# Candidates from crystals of three elements for a required minimum direct gap

Candidates: 9 crystals of three elements. Wanted: a minimum direct gap of 5.847 eV, allowing 0.200 eV. Each is calculated in turn with HSE06@PBE in GPAW 26.7.0. All crystal structures had first been relaxed with PBEsol.

Candidates with their known mean atomic mass:

| candidate | mean atomic mass (u) |
|---|---|
| Ge3SnO8 (R-3) | 38.7 |
| Cs2BrCl (R-3m) | 95.3 |
| ZrSiO4 (I4_1/a) | 30.6 |
| GaIn3P4 (Pmm2) | 67.3 |
| MgZnS2 (R3m) | 38.5 |
| Al2SbP (P3m1) | 51.7 |
| CsLaTe2 (R-3m) | 131.8 |
| CaMgO4 (P2_1/c) | 21.4 |
| ZnPbS2 (P-4m2) | 84.2 |

In earlier results for crystals of three elements, a smaller minimum direct gap was mostly found together with a higher mean atomic mass. This steers the choice. The first crystal calculated is CsLaTe2, giving 2.699 eV. Result below target. Next candidate ZnPbS2, whose mean atomic mass of 84.2 u is lower. It gives 2.206 eV. This went the wrong way. ZnPbS2 does not follow the rule, so there is more to it than the mean atomic mass. Search continues. Since the last result is too low, tried CaMgO4 (a lower mean atomic mass, 21.4 u) and got 5.872 eV. Match found: this is the crystal that was looked for. Search closed.